The question is which of 9 crystals of space group Fmm2 that contain bromine comes within 0.0400 eV/atom of a formation energy of −0.5936 eV/atom. Calculations with PBEsol in GPAW check one candidate at a time. Earlier calculations supply the volumes per atom listed here for all candidates.

| candidate | volume per atom (Å³) |
|---|---|
| Zn4Cd2Hg2P4BrCl3 | 24.63 |
| Rb2OsBr3Cl3 | 28.70 |
| Na2OsBr3Cl3 | 27.34 |
| Cs2Ga2Br3Cl3 | 29.97 |
| Cs2Tl2Br3Cl3 | 35.80 |
| Na3SbAs2Br2 | 25.79 |
| Cs2Ag2Br3Cl3 | 28.82 |
| Zn4Cd2Hg2P4Br3Cl | 25.39 |
| Cs2In2Br3Cl3 | 34.35 |

Among crystals of space group Fmm2 that contain bromine, earlier results show that a larger volume per atom mostly goes with a lower formation energy. This guides the choice.

We start with Zn4Cd2Hg2P4Br3Cl. Its formation energy comes out as −0.3908 eV/atom. The value is too high. Next comes Rb2OsBr3Cl3, with a larger volume per atom of 28.70 Å³, and it gives −1.1542 eV/atom. The last two results, joined by a straight line, call for a volume per atom near 26.27 Å³. Among the candidates left, Na3SbAs2Br2 at 25.79 Å³ comes nearest and gives −0.6039 eV/atom. This crystal is the one the search looks for, and the search ends after three runs.